The question was at which share of F replaced by H the volume per atom of KF (rock salt) reaches 19.1 Å³, to within 0.2 Å³. I've tried to answer it with PBEsol calculations in VASP 6.6.1. Bear in mind that the only settings available for runs are 0, 25, 50, 75 and 100 %.

The first run, at 0 %, gave 18.7 Å³. The first run used a setting at one end of the range, and its result was too low. That leaves only the settings on one side, so I tried 25 % next, which gave 19.2 Å³. That falls within the tolerance, so no further runs were needed.